We seek a crystal among 12 crystals of space group R3 with a volume per atom of 11.9 Å³, within 0.5 Å³. The volume per atom is computed for one candidate at a time. The calculations use LDA in CP2K.

Below, each candidate appears with its known mean atomic mass.

```
candidate   mean atomic mass (u)
Zr3GaMo3Sn                 93.74
ScAlBi2O6                  58.59
CaMgSn2O6                  39.78
Si13Sn                     34.56
Ag2BiSbO6                  64.25
Ni3SO6                     30.41
Zn2SiGeSe6                 70.53
AlGa2InSe6                 75.51
CoNi3Si4                   43.42
ScGa2InO6                  39.52
Na2TiMoO6                  28.58
ScAl2GaO6                  26.46
```

We limit the rule to crystals of space group R3. For these, earlier results show that a higher mean atomic mass mostly means a larger volume per atom. The next candidate is chosen accordingly.

First candidate: AlGa2InSe6, with a volume per atom of 21.7 Å³. The value is too high. We choose Ni3SO6, whose mean atomic mass is lower, at 30.41 u. It returns 8.7 Å³. The last two results define a straight line. It reaches the target at a mean atomic mass of roughly 41.51 u. The nearest candidate left is CaMgSn2O6, at 39.78 u, which gives 11.9 Å³. The result meets 11.9 Å³. So this crystal is the answer.